For TaNb4CrN6 (P3m1), the strain along [11-20] under uniaxial stress is sought at which the volume per atom equals 10.392 Å³ within a tolerance of 0.007 Å³. The calculations are done with vdW-DF-cx in SIESTA 5.4.2. The settings for which runs can be made are limited to -0.8, 0, +0.8 and +1.6 %. Values between or beyond these cannot be calculated.

A first run is made at 0 %. It gives 10.343 Å³.

The current value is too low. It is known that stretching a crystal usually gives it more volume, so the search continues with +0.8 %, which yields 10.390 Å³.

The result agrees with the target of 10.392 Å³ within the tolerance, so the search is complete after two runs.